We ask at which share of Se replaced by S the mean nearest-neighbour distance of GaInTeSe (single layer) reaches 2.565 Å, within 0.003 Å, and answer this with PBEsol calculations in the unnamed plane-wave code. Runs are available at 0, 33.3, 66.7 and 100 % and at no other settings.

The first run, at 0 %, gives 2.618 Å. Because the first run was already at a limit of the range and came out too high, the remaining choices all fall on one side. 33.3 % was next in line and produced 2.578 Å. We are closer now but not there yet, so we went on to 100 % and found 2.564 Å. This is close enough to 2.565 Å to satisfy the tolerance, and the search stops at this point.

The following table brings together each of these runs in the order they were made.

| share replaced (%) | mean nearest-neighbour distance (Å) |
|---|---|
| 0 | 2.618 |
| 33.3 | 2.578 |
| 100 | 2.564 |